### Finding the biaxial strain in the (110) plane at which Zr2HfTiO8 (I-42m) reaches a target band gap

At what biaxial strain in the (110) plane is the band gap of Zr2HfTiO8 (I-42m) 3.393 eV, to within 0.005 eV? We find out with PBEsol calculations in the unnamed plane-wave code. Runs are possible only at -3, -2, -1 and 0 %.

We start at 0 % and get 3.467 eV. The first run uses the setting at one end of the range and gives a value that is too high. Only settings on one side remain, so -1 % comes next. It gives 3.419 eV. By a straight line through the two latest runs, the target falls at about -1.5 %. The closest setting, -2 %, yields 3.391 eV. The result is close enough to the target of 3.393 eV. The search stops here.